# Screening crystals that contain tungsten for a target density

Task: find which of 11 crystals that contain tungsten has a density of 5.1 g/cm³, within 0.3 g/cm³. The density is calculated for one candidate at a time with optB88-vdW in CP2K. Each candidate is listed with its known mean atomic mass:

```
candidate         mean atomic mass (u)
WB (WC type)                      97.3
TiAlIrW (F-43m)                  112.7
Ti6VW3Si6 (P312)                  66.1
TaW3S8 (P-6m2)                    82.4
WTe2 (R3m)                       146.3
Ti2W2Te6SeS (Pm)                 111.7
TaW2MoS8 (Pmm2)                   75.1
ZrW3Si5 (Cm)                      87.0
ZrTiWSi6 (P2)                     54.6
AlWS4 (Cmmm)                      56.5
NbW3Se8 (Pmm2)                   106.3
```

The choice is guided by earlier results for crystals that contain tungsten: a higher mean atomic mass there mostly comes with a higher density. Starting with TaW3S8, the result is 7.3 g/cm³. To lower the result, AlWS4 is tried, with a lower mean atomic mass of 56.5 u. It gives 4.9 g/cm³. This is the crystal being looked for. The search ends after two runs.